Question: which of 11 crystals that contain lanthanum reaches an elastic constant C11 of 362.0 GPa, to within 10.0 GPa? Candidates are run one after another with SevenNet-l3i5 in SevenNet 0.13.0. From earlier calculations, the candidates have the following values of volume per atom:

| candidate | structure | volume per atom (Å³) |
|---|---|---|
| La2YAlO6 | R-3 | 13.36 |
| La3SnO | Pm-3m | 26.05 |
| La6ZnSiC2 | P4/mmm | 27.64 |
| La2AlBiO6 | R-3 | 14.11 |
| LaAl2B | P6_222 | 18.62 |
| LaYAl2O6 | P-3m1 | 12.89 |
| LaAuO3 | cubic perovskite | 14.35 |
| LaScIn6 | P4/mmm | 25.30 |
| La2LuScO6 | P-6m2 | 15.75 |
| La2TiNiO6 | P4/mmm | 12.19 |
| LaB6 | Pm-3m | 10.25 |

Since earlier results for crystals that contain lanthanum show a larger volume per atom mostly going with a lower elastic constant C11, the search follows that pattern when choosing candidates.

We start with La3SnO, which gives 86.4 GPa. That is too low, so next comes a crystal with a smaller volume per atom: LaB6, at 10.25 Å³. It gives 368.1 GPa. That matches the target of 362.0 GPa, so the search ends here.